For PtS (P4_2/mmc), the density is to be brought to 10.087 g/cm³, within 0.040 g/cm³, by choice of pressure. Each run is a calculation with PBE in VASP. Only the following settings are available for calculation: 0, 2.5, 5, 7.5 and 10 GPa.

Starting at 7.5 GPa gives 10.468 g/cm³. The value so far is too high. Since pressure raises the density, the next run uses 5 GPa. It gives 10.294 g/cm³. Fitting a straight line to the last two runs gives roughly 2.0 GPa. The closest setting is 2.5 GPa, where the value is 10.111 g/cm³. This meets the target 10.087 g/cm³ within the tolerance. The search ends, having taken three runs.